Which of 14 crystals of three elements has a density of 3.7 g/cm³, within 0.2 g/cm³? To find out, we run rVV10 calculations in the unnamed code, one candidate per run. Each candidate comes with a known mean atomic mass:

```
candidate  structure  mean atomic mass (u)
AlBP2           C2/m                 24.93
ScVBr6         P-31m                 71.92
AlInP2        Pmc2_1                 50.94
PtWS4           P2/m                 84.53
CoH2O2          C2/m                 18.59
W2TeS3          P3m1                 98.58
LuSBr           Pmmn                 95.64
AlIn3Se4          P1                 85.92
InBN2          P-3m1                 38.41
CdGeSe2        P-6m2                 85.75
TeH6C8          P2_1                 15.32
Ge2TeS        P2_1/m                 76.23
NbSbS4         P-6m2                 57.15
ZrMoTe4       P2_1/m                116.26
```

Because earlier results for crystals of three elements show a higher mean atomic mass mostly paired with a higher density, the mean atomic mass guides which candidate to try. We start with AlIn3Se4, whose density comes out as 5.2 g/cm³. The result exceeds the target, and the search turns to a lower mean atomic mass. The choice is NbSbS4, at 57.15 u, which yields 4.3 g/cm³. Taking a straight line through the last two results, the target lands at a mean atomic mass near 37.97 u, so we try InBN2, at 38.41 u, and get 4.6 g/cm³. That didn't go as expected. With InBN2 we landed further from the target, so clearly the mean atomic mass isn't all that matters. Because the value is above the target, we look for a lower mean atomic mass and take CoH2O2 (18.59 u). Its result is 3.8 g/cm³. So this is the crystal we were looking for.